The strain along [1-100] under uniaxial stress is sought at which the minimum direct gap of WS2 (P6_3/mmc) comes to 2.03 eV, to within 0.02 eV. Runs use HSE06 with the unnamed plane-wave code. The crystal structures were relaxed beforehand with PBE+D3(BJ). Calculations are available only at 0, +1.5, +3 and +4.5 %.

At 0 %, the starting point, the result is 2.33 eV. Because the first run, at the end of the range, gave too high a value, all remaining candidates lie on one side. The next is +1.5 %, with a result of 2.23 eV. A linear estimate through the last two points gives about +4.5 %, so the next run is at +4.5 %. It yields 2.03 eV. The result meets the target of 2.03 eV within the tolerance. The search is complete.